A series of PET-OMAD-S calculations in UPET was undertaken to establish the strain along [010] under uniaxial stress at which the volume per atom of FeTeS (P2_1/c) lies within 0.02 Å³ of 16.89 Å³. Calculations can be carried out only at the following settings: -1, 0, +1 and +2 %.

The initial run was made at 0 % and produced 16.73 Å³. It is established that stretching a crystal usually gives it more volume. Given that the value so far is too low, the next setting to examine is +1 %, and its result is 16.83 Å³. A straight line through the last two runs reaches the target at about +1.6 %. The nearest available setting is +2 %, which gave 16.94 Å³. No setting meets the tolerance. The neighbouring settings +1 % and +2 % give results on either side of the target of 16.89 Å³, but neither lies close enough to it. The closer of the two is +2 %, at 16.94 Å³. Linear interpolation between the two results places the target at approximately +1.5 %.